Candidates for a target density among crystals that contain molybdenum

This section searches 9 crystals that contain molybdenum for one with a density of 5.94 g/cm³ to within 0.10 g/cm³, calculating the density of each candidate in turn with r2SCAN in GPAW.

Each candidate is listed with its mean atomic mass, which is already known.

| candidate | structure | mean atomic mass (u) |
|---|---|---|
| Mo2SiGe3 | Pm | 73.0 |
| MoN | NiAs type | 55.0 |
| TiNbMo2Si4 | Pmm2 | 55.6 |
| NbV8MoSi6 | I-42m | 47.8 |
| Ti3MoSi4 | Pm | 44.0 |
| TiNb2Mo3N6 | P3m1 | 50.5 |
| NbMoC2 | P4/mmm | 53.2 |
| TaNbMo2P4 | Pmm2 | 73.7 |
| Ta2VMoC2 | P3m1 | 88.8 |

In earlier results for crystals that contain molybdenum, mean atomic mass and density mostly rise together, with a higher mean atomic mass corresponding to a higher density. Candidates are chosen accordingly. The search begins with Ti3MoSi4, for which the calculated density is 5.02 g/cm³. Below target, so the next choice is TiNb2Mo3N6, with a higher mean atomic mass of 50.5 u. It yields 8.22 g/cm³. A straight line through the last two results puts the target at a mean atomic mass of about 45.9 u. Of the remaining candidates, NbV8MoSi6 comes nearest (47.8 u). It gives 5.88 g/cm³. This crystal satisfies the tolerance for the target value 5.94 g/cm³, which ends the search after three runs.